For GeSe (Pnma), I searched for the strain along [010] under uniaxial stress that gives a minimum direct gap of 0.93 eV, within 0.01 eV. The runs used r2SCAN in GPAW. Before these calculations, the structures were relaxed with r2SCAN+rVV10. At the moment the only settings I can compute are -1.5, -0.75, 0, +0.75 and +1.5 %.

At +1.5 %, the first result is 1.13 eV. My first run sat at the very end of the available settings. Its value came out too high. So the search can only move in one direction. I ran 0 % next. The result is 1.03 eV. A straight line through the last two runs reaches the target at about −1.50 %. The nearest available setting is −1.5 %, which gives 0.93 eV. That is close enough to the target of 0.93 eV, and I stopped there.

Below are all the runs I just described, in the order they were made.

| strain (%) | minimum direct gap (eV) |
|---|---|
| 1.5 | 1.13 |
| 0 | 1.03 |
| −1.5 | 0.93 |